We sought the strain along [001] under uniaxial stress at which the transverse strain of ZrO2 (Pca2_1) reaches 0.271 % within 0.030 %, using r2SCAN+rVV10 calculations in VASP 6.6.1. Calculations are available only at the following settings: -1.6, -0.8, +0.8 and +1.6 %.

The first setting, -1.6 %, gives a value of 0.335 %. Because a crystal that is stretched in one direction usually shrinks across it, a value that is too high indicates on which side the target lies. The next run was therefore made at +0.8 % and yielded -0.196 %.

The target lies between the results at -1.6 % and +0.8 %, so the next run was made at -0.8 %. It gives 0.179 %. The search ends without a setting that meets the tolerance. The target of 0.271 % falls between the results obtained at -1.6 % and -0.8 %, which are adjacent among the available settings. The nearest value, 0.335 %, belongs to -1.6 %. A straight line between the two results would reach the target at about -1.27 %.